This record asks which of 12 films that contain zinc has a band gap of 2.33 eV, to within 0.10 eV. The band gap is calculated for one candidate at a time with PBEsol in Quantum ESPRESSO. Earlier calculations give the following values of mean nearest-neighbour distance for the candidates:

```
candidate       crystal structure    film  mean nearest-neighbour distance (Å)
ZnHgO2(11-20)                P3m1   5.0 Å                                1.906
Mn2ZnAl(110)               P4/mmm   3.8 Å                                2.561
MgZn5O6(10-10)               P31m   4.9 Å                                1.892
ZnPbPN(11-20)                P3m1   7.5 Å                                2.105
ZnCdSe2(11-20)               P3m1   6.2 Å                                2.449
Mn2ZnNi(110)               P4/mmm   4.1 Å                                2.432
CdZnS2(110)                 I-42d   4.0 Å                                2.297
ZnCdO2(11-20)                P3m1   8.4 Å                                1.980
Zn2SO(110)                 P4/mmm   7.1 Å                                2.180
Zn2NCl(010)                Pna2_1  10.9 Å                                1.974
Ta2ZnO6(001)             P4_2/mnm  18.3 Å                                1.929
TiZnO3(11-20)                 R-3  10.1 Å                                1.877
```

The choice was guided by earlier results for films that contain zinc: where the mean nearest-neighbour distance is larger, the band gap is mostly smaller. The search begins with TiZnO3(11-20), whose band gap comes out at 2.58 eV. As the result exceeds the target, the next candidate has a larger mean nearest-neighbour distance. Ta2ZnO6(001) (1.929 Å) yields 2.40 eV. The search ends with this crystal, whose result is within the tolerance.